The search ran over 10 crystals that contain tin, looking for a band gap of 1.780 eV within 0.080 eV. Candidates were calculated one after another with RPBE in GPAW. We did not relax the structures in these runs. That had been done beforehand with PBE.

We already had the mean atomic mass for each candidate, as the table below shows.

| candidate | mean atomic mass (u) |
|---|---|
| SnSiO4 (Cmmm) | 35 |
| PtSnSe (P2_13) | 131 |
| Sr2RuSnO6 (C2/m) | 49 |
| GeSn3C2 (P3m1) | 75 |
| SnPbTe2 (P4/mmm) | 145 |
| MgSnO2 (Pm) | 44 |
| GeSn (NiAs type) | 96 |
| LiTlSnAs2 (P-4m2) | 96 |
| SiGe2SnS5 (Cm) | 50 |
| Si2SnO6 (C2) | 30 |

We relied on a trend from earlier results for crystals that contain tin: a higher mean atomic mass mostly came with a smaller band gap. The search began with Sr2RuSnO6, at 0.000 eV. To bring the value up, the next pick had a lower mean atomic mass. It was SnSiO4, whose mean atomic mass was 35 u, and the result was 1.911 eV. The value was too high. Next came MgSnO2, a crystal with a higher mean atomic mass (44 u), and it gave 1.740 eV. So this crystal was the one, and the search ended.